# The density of crystals that contain oxygen: picking a crystal that meets a target

Let us find, among 11 crystals that contain oxygen, one whose density is 5.38 g/cm³ within 0.08 g/cm³. We calculate the candidates one by one with SevenNet-l3i5 in SevenNet.

We already know the mean atomic mass of every candidate, as listed below.

```
candidate,structure,mean atomic mass (u)
HfSi2SnO8,P-1,40
BaHgO2,R-3m,92
InCuC2O6,R-3,30
ZnGa2PbO6,P-6m2,51
Sb4PClO4,C2/m,62
TaGeSn2O8,Pmm2,52
La3ScO6,P3m1,56
Cr2GeO4,spinel,34
NaLi2Rh3O6,C2/m,37
SrTiO3,P4/mbm,37
La2AlCu3O6,C2/m,49
```

To choose the next candidate, we use a trend from earlier results for crystals that contain oxygen: where the mean atomic mass is higher, the density is mostly higher too.

1. As a first try we take TaGeSn2O8. The calculated density is 7.32 g/cm³.
2. That's above the target. Next is InCuC2O6, whose mean atomic mass is lower at 30 u, and it gives 4.62 g/cm³.
3. This is too low, so a crystal with a higher mean atomic mass is chosen next: La2AlCu3O6, with a mean atomic mass of 49 u. It gives 5.39 g/cm³.

So this crystal is the one we were looking for.